Which pressure gives LaAlO3 (cubic perovskite) a lattice parameter a of 3.715 Å? A result within 0.003 Å counts as a hit. Runs are made with LDA in GPAW 26.7.0. Only a fixed set of settings is available. These are 0, 3, 6, 9 and 12 GPa.

We start at 0 GPa. The result is 3.747 Å. So far the result is too high. Since pressure usually shortens the lattice parameters, we move to 3 GPa. The result is 3.731 Å.

A linear estimate from the last two runs points to about 6.0 GPa. We take the nearest setting, 6 GPa. The result is 3.715 Å. The result agrees with 3.715 Å within the tolerance. The search ends after three runs.